Let me now determine at which biaxial strain in the (001) plane the volume per atom of TiSiO4 (Cmmm) equals 9.62 Å³ to within 0.03 Å³. I calculate it with PBE, running VASP 6.6.1. Keep in mind that the only settings I am able to compute are -2, -1, 0, +1 and +2 %.

Starting at 0 %, I find 9.36 Å³. Since the value is too low and stretching a crystal usually gives it more volume, I shift to +1 %. The result there is 9.50 Å³. If the value changed linearly, the target would be reached at about +1.9 %. The closest available setting is +2 %. It gives 9.64 Å³. That is within the tolerance, so I stop here.